Calculations with PBEsol in VASP were used to determine at which biaxial strain in the (10-10) plane the mean nearest-neighbour distance of InAlN2 (P3m1) came to 1.9400 Å, within 0.0020 Å. Only the settings -2, -1, 0, +1 and +2 % were available for the runs.

Starting at +1 %, the first result was 1.9598 Å. Because stretching a crystal usually moves its atoms apart, and the value obtained so far was too high, the appropriate next setting was 0 %. It gave 1.9532 Å. A linear estimate from the last two runs put the target at about −2.0 %, so the next run was made at the nearest available setting, −2 %. It gave 1.9342 Å. Drawing a straight line through the last two results placed the target near −1.4 %. The closest setting available was −1 %, and it gave 1.9435 Å. The target of 1.9400 Å lay between the results for −2 % and −1 %, which were neighbouring settings, but neither result was within the tolerance. The closer of the two was −1 %, with 1.9435 Å. A straight line between the two results reached the target at about −1.4 %.